To find the pressure that gives TiS2 (Fd-3m) a density of 3.391 g/cm³ within 0.020 g/cm³, I ran PBE calculations in GPAW. Runs are possible only at 0, 2, 4, 6 and 8 GPa.

The first run, at 0 GPa, gives 3.142 g/cm³.

The value so far is too low. Since pressure raises the density, the next run was 2 GPa, which gave 3.268 g/cm³.

A linear estimate through the last two runs gives about 4.0 GPa. 4 GPa is the nearest setting there, with 3.377 g/cm³.

That is close enough to 3.391 g/cm³, so no further runs are needed.